Calculations with optB86b-vdW in VASP are used to find the share of Te replaced by Se at which the volume per atom of WTe2 (P6_3/mmc) equals 20.517 Å³ to within 0.200 Å³. Only the settings 0, 25, 50, 75 and 100 % were available for the runs.

With 50 % as the first setting, the result is 22.874 Å³.
The value is too high. Which way to move is not yet known from one run, so 100 % is tried next and gives 20.636 Å³.
This is within the tolerance, so the search ends here.